Target maximum zone-centre phonon frequency without LO shift search in crystals that contain phosphorus

Among 10 crystals that contain phosphorus, we look for a maximum zone-centre phonon frequency without LO shift of 262.28 cm⁻¹, to within 9.00 cm⁻¹, running PET-OMat-S in UPET for one candidate after another. Each candidate's mean nearest-neighbour distance, known from earlier calculations, is shown in the table.

```
candidate     structure  mean nearest-neighbour distance (Å)
Al4SbAs2P          Pmm2                                 2.49
TaWMo2P4           Pmm2                                 2.47
Co2Cu2AsP          P4mm                                 2.28
B3P2N              Imm2                                 1.73
ZnCuP      half-Heusler                                 2.46
Sr4P3             I-43d                                 3.06
HgPSe2             R-3m                                 2.74
CsRe2P2          I4/mmm                                 2.68
Zn2GeAsP           P4mm                                 2.54
Fe2PCl            P-4m2                                 2.29
```

For crystals that contain phosphorus, a larger mean nearest-neighbour distance has mostly gone with a lower maximum zone-centre phonon frequency without LO shift in earlier results. The choice is guided by that.

Starting with Sr4P3 gives 215.70 cm⁻¹. That is too low, so a crystal with a smaller mean nearest-neighbour distance is next: CsRe2P2, whose mean nearest-neighbour distance is 2.68 Å. It gives 360.74 cm⁻¹. Too high. Turning to a larger mean nearest-neighbour distance, the next candidate is HgPSe2 (2.74 Å), which gives 266.21 cm⁻¹. The search ends here, after three runs: this crystal meets the target, 262.28 cm⁻¹.